A search of crystals of space group C2/m for a given formation energy

Among 10 crystals of space group C2/m, which has a formation energy of -0.695 eV/atom, within 0.060 eV/atom? We calculate the formation energy for one candidate after another with PBE in VASP 6.6.1.

Earlier calculations give the following values of mean nearest-neighbour distance for the candidates.

```json
[
  {"candidate": "Co2PbAs2H2O10", "mean nearest-neighbour distance (Å)": 1.6261},
  {"candidate": "Sn4SeS3", "mean nearest-neighbour distance (Å)": 2.9344},
  {"candidate": "HfTaC2", "mean nearest-neighbour distance (Å)": 2.2559},
  {"candidate": "TiTaMo2", "mean nearest-neighbour distance (Å)": 2.7251},
  {"candidate": "YSc4Al2N7", "mean nearest-neighbour distance (Å)": 2.1755},
  {"candidate": "Sc4Al3N7", "mean nearest-neighbour distance (Å)": 2.1192},
  {"candidate": "Li6Br3N", "mean nearest-neighbour distance (Å)": 2.1186},
  {"candidate": "MgPtSe2", "mean nearest-neighbour distance (Å)": 2.5716},
  {"candidate": "TiGe3O8", "mean nearest-neighbour distance (Å)": 1.9125},
  {"candidate": "Sb8Te3Se3", "mean nearest-neighbour distance (Å)": 2.9310}
]
```

Earlier results for crystals of space group C2/m show that those with a larger mean nearest-neighbour distance mostly have a higher formation energy. This guides the choice of the next candidate. Start with Sb8Te3Se3. The result is -0.127 eV/atom. This result is too high. A crystal with a smaller mean nearest-neighbour distance is tried next. That is MgPtSe2, with a mean nearest-neighbour distance of 2.5716 Å. It gives -0.664 eV/atom. This is the required crystal. The search took two runs.